### Finding a target transverse speed of sound among crystals that contain niobium

Candidates are 11 crystals that contain niobium. Want transverse speed of sound at 1.85 km/s, within 0.07 km/s. SevenNet-0 in SevenNet, one at a time. Earlier calculations give the volume per atom of each candidate. They are listed below.

```
candidate	structure	volume per atom (Å³)
NbMo2	Fmmm	16.7
ZrNb2O6	Immm	10.9
Sm2NbVO8	I-4	13.2
NbNF	Pmn2_1	13.3
KNaTaNbO6	Pmmm	13.0
TiNbRuMo	F-43m	15.9
Sr2ZrNbO6	P4/mmm	14.3
Zr3Nb3Hg2	R32	20.4
HfTaNbN3	Amm2	11.4
NbMnFe4	P6_3mc	12.4
NbV5Pt2	P-4m2	14.7
```

Earlier results on crystals that contain niobium: as the volume per atom rises, the transverse speed of sound mostly falls. A larger volume per atom usually means a lower transverse speed of sound. This guides which candidate to try.

NbV5Pt2 first. Result: 2.26 km/s. Over target, so larger volume per atom next. Candidate TiNbRuMo, volume per atom 15.9 Å³. Result: 1.82 km/s. The crystal we looked for is found. The search ends.